Search for a target minimum direct gap among crystals that contain zinc

Calculations with LAK in VASP determine the minimum direct gap of 10 crystals that contain zinc, one at a time, until one comes to 3.28 eV, within 0.10 eV. Before these calculations, all structures had been relaxed with r2SCAN. For each candidate, the mean atomic mass is known in advance:

| candidate | mean atomic mass (u) |
|---|---|
| Zn4SiGeO8 (I-4) | 35 |
| ZnSn2Pb3S6 (P4mm) | 93 |
| Zn2CdWO6 (Imm2) | 52 |
| MgZnO2 (R-3m) | 30 |
| Zn2CdHgS4 (Cm) | 72 |
| Zn3CdO4 (Cm) | 47 |
| ZnMoO4 (I4_1/a) | 38 |
| ZnTe (wurtzite) | 96 |
| ZnAg2GeTe4 (I-4) | 108 |
| Zn2Cd3HgTe6 (Cm) | 120 |

Among crystals that contain zinc, a higher mean atomic mass has mostly gone with a smaller minimum direct gap in earlier results. The search uses this to pick the next candidate.

ZnAg2GeTe4 comes first and gives a minimum direct gap of 0.60 eV. With the value too low, the next candidate is MgZnO2, with a lower mean atomic mass (30 u). It yields 3.97 eV. Linear estimation places the target at a mean atomic mass near 46 u. Among the candidates left, Zn3CdO4 lies nearest, at 47 u, and its result is 0.97 eV. A linear estimate from the last two results gives a mean atomic mass of about 34 u. Of the remaining candidates, Zn4SiGeO8 (35 u) is closest. It yields 3.24 eV. This is the crystal that was looked for, and the search ends.